Searching among point defects in crystals that contain silicon for a chosen maximum gap near the Fermi level

Which of 11 point defects in crystals that contain silicon has a maximum gap near the Fermi level of 0.411 eV, within 0.100 eV? Calculations with r2SCAN in the unnamed code, one candidate at a time, can find out.

For every candidate, the distance to the site's neighbours is known from previous calculations:

```
candidate    crystal structure                      defect  mean distance to neighbours (Å)
Si7Ge3                    Imm2                    16.7% As                             2.45
SiGeO4                    Cmmm  Al-doped, cell of 48 atoms                             1.88
CdCuAgSiTe4                I-4   V-doped, cell of 40 atoms                             2.59
Si3N4                   P6_3/m  Cd-doped, cell of 42 atoms                             2.08
Si5PbN8                   R-3m   O-doped, cell of 28 atoms                             2.18
SiGe4                    I-4m2  Bi-doped, cell of 30 atoms                             2.72
In2Si2O7                 Fd-3m  Sb-doped, cell of 44 atoms                             1.96
SiB3                      Imma   S-doped, cell of 32 atoms                             1.91
BeSiN2                  Pna2_1  Ga-doped, cell of 64 atoms                             1.89
HfSi4C5                    I-4   B-doped, cell of 40 atoms                             2.02
CdCu2SiTe4               I-42m  As-doped, cell of 32 atoms                             2.42
```

Among point defects in crystals that contain silicon, a larger distance to the site's neighbours has mostly gone together with a smaller maximum gap near the Fermi level in earlier results, and that pattern guides the search.

To begin, V-doped CdCuAgSiTe4 is calculated. Its maximum gap near the Fermi level is 0.530 eV. Since the value is above the target, Bi-doped SiGe4 follows, its distance to the site's neighbours of 2.72 Å being larger. It returns 0.429 eV. This is the crystal the search was looking for, found after two runs.